# Control of change in volume per atom in AlBN2 (P-6m2) by pressure

This section searches for the pressure that gives AlBN2 (P-6m2) a change in volume per atom of −3.682 %, with a tolerance of 0.200 %. All runs use PBE+D3(BJ), as implemented in ABINIT. Calculations are available only at 0.5, 1, 1.5 and 2 GPa.

A first calculation at 2 GPa gives −6.371 %.

The first run sat at the limit of the available settings and fell short of the target. The next run, with 1.5 GPa, gives −5.080 %.

A straight line through the two latest runs meets the target at roughly 0.96 GPa. The next run is therefore at 1 GPa, the nearest available setting, giving −3.672 %.

The target value −3.682 % is reached within the tolerance, which ends the search.